# Searching among crystals of space group Fmmm for a target volume per atom

Looking for a volume per atom of 14.15 Å³ within 0.30 Å³ among 8 crystals of space group Fmmm, calculating one candidate at a time with PET-OMat-S in UPET. We already have the mean atomic mass for all candidates, listed here:

```
candidate	mean atomic mass (u)
La3Ru8B6	75.9
Al2Ni3Pt3	101.9
TaMo2	124.3
CoNiB	42.8
CoRuB	56.9
CoW2	142.2
Hf3TiSi2Ge2	98.1
CsGeI2Br	107.8
```

Earlier results for crystals of space group Fmmm show that those with a higher mean atomic mass mostly have a larger volume per atom, which helps pick the next candidate.

1. First candidate: CoNiB, with a volume per atom of 8.65 Å³.
2. Too low, so we chose CoRuB, with a higher mean atomic mass of 56.9 u. It gives 10.12 Å³.
3. From a straight line through the last two results, we'd want a mean atomic mass near 95.6 u. Hf3TiSi2Ge2 comes nearest (98.1 u) and gives 17.73 Å³.
4. A straight line through the last two results puts the target at a mean atomic mass of about 78.7 u. Of those left, La3Ru8B6 (75.9 u) is closest, and it gives 14.15 Å³.

That settles it: this is the crystal we were looking for.